**Biaxial strain in the (10-10) plane as a control on the density of Al6Sb2As3P (P3m1)**

The task was to find the biaxial strain in the (10-10) plane that brought the density of Al6Sb2As3P (P3m1) to 3.67 g/cm³, within 0.01 g/cm³. Calculations were done with SevenNet-l3i5 in SevenNet. Only the settings -0.8, 0, +0.8 and +1.6 % were accessible to the calculations.

We started at 0 %, which gave 3.64 g/cm³.

The value was too low. Since stretching a crystal usually lowers its density, the next run used −0.8 %, which gave 3.67 g/cm³.

The value was within the tolerance, which ended the search.